# Pressure required for a target lattice parameter a in NaHO (Cmcm)

For NaHO (Cmcm), the pressure that gives a lattice parameter a of 3.377 Å within 0.008 Å is determined with PBE, using VASP. The available settings are limited to 0, 1.5, 3 and 6 GPa.

The first run, at 6 GPa, gives 3.273 Å.

Because pressure usually shortens the lattice parameters, and the value so far is too low, the search was moved to 3 GPa. A value of 3.375 Å was found. The tolerance is met, and the search is concluded after two runs.